# Finding the share of In replaced by Ga that sets the volume per atom of ZnIn2Te4 (I-4)

Worked exercise: using PBEsol in VASP, determine the share of In replaced by Ga for which the volume per atom of ZnIn2Te4 (I-4) equals 30.277 Å³ to within 0.200 Å³. The settings at which a run can be made are 0, 25, 50, 75 and 100 %, and none besides.

At 25 % the calculation gives 31.943 Å³. We are above the target, but with only one point we cannot say which way to move. A run at 50 % gives 31.087 Å³.

A straight line through the last two runs reaches the target at about 74 %. The nearest available setting is 75 %, which gives 30.352 Å³. This meets the target of 30.277 Å³ within the tolerance, and the search ends after three runs.